The question is at what strain along [100] under uniaxial stress the uniaxial stress of Mg2Zn3O5 (Imm2) reaches 1.658 GPa, to within 0.200 GPa. It is answered by calculations with rigid-ion Morse in LAMMPS. Runs can only be done at -2, -1, +1 and +2 %. Nothing in between is available.

First run at −1 %: −0.965 GPa. Current result too low. Physically, more stretching needs more tensile stress. That points towards +2 %, which returns 1.605 GPa. That is within the tolerance of the target, so the search stops here after two runs.